Choice of biaxial strain in the (001) plane for a target mean nearest-neighbour distance of ScAlO3 (C2/m)

For ScAlO3 (C2/m), the biaxial strain in the (001) plane giving a mean nearest-neighbour distance of 1.907 Å (within 0.001 Å) is determined by PET-OMAD-S calculations in UPET 0.3.1. Calculations are available only at -2.25, -1.5, -0.75 and 0 %.

Starting at 0 %, the result is 1.913 Å. The result so far is too high. The search continues on the side indicated by the fact that stretching a crystal usually moves its atoms apart, with -1.5 % giving 1.901 Å.

Fitting a straight line to the last two runs puts the target near -0.75 %. At -0.75 %, the nearest available setting, the result is 1.907 Å. With the target of 1.907 Å met within tolerance, no further run is needed. The search took three runs.